Using DD-RSH-CAM in VASP, the minimum direct gap was computed candidate by candidate to find, among 15 crystals of two elements, one at 2.9 eV within 0.4 eV. The crystal structures had been relaxed with r2SCAN+rVV10 before these calculations. The previously known mean atomic mass of the candidates is tabulated below.

```
candidate,structure,mean atomic mass (u)
CO2,rutile,14.67
CS2,rutile,25.38
SnO,Pmn2_1,67.35
PbO,Pbcm,111.60
GeSe,Pnma,75.80
BN,wurtzite,12.41
Se2C,rutile,56.65
BN,P6_3/mmc,12.41
BN,Fmm2,12.41
BN,R3m,12.41
HfS2,CdI2 type,80.87
BN,zinc blende,12.41
BN,P-6m2,12.41
GeS,Pnma,52.34
Te2C,rutile,89.07
```

Previous results on crystals of two elements showed the mean atomic mass and the minimum direct gap mostly moving in opposite directions, those with a higher mean atomic mass having a smaller minimum direct gap. This guided the search. The calculation for Te2C, the first candidate, yielded 2.4 eV. The value lay below the target, and the search moved to a lower mean atomic mass. The candidate HfS2, with a mean atomic mass of 80.87 u, gave 2.8 eV. The target was met by HfS2, at 2.8 eV, after two runs.